Task: find the shear strain between [100] and [001] that brings the band gap of MgZn2Te3 (P-4m2) to 2.357 eV. The result may deviate by 0.010 eV. We compute with HSE06@PBE in GPAW 26.7.0. Before these calculations, the structures had been relaxed with PBEsol. The search is limited to the settings 0, +2.25, +4.5 and +6.75 %.

At 0 %, the first run yields 2.423 eV. An extreme setting was tried first. The value there is too high. Only one direction is left open. Setting +2.25 % is run next. It yields 2.354 eV. The target of 2.357 eV is met within the tolerance. The search stops here.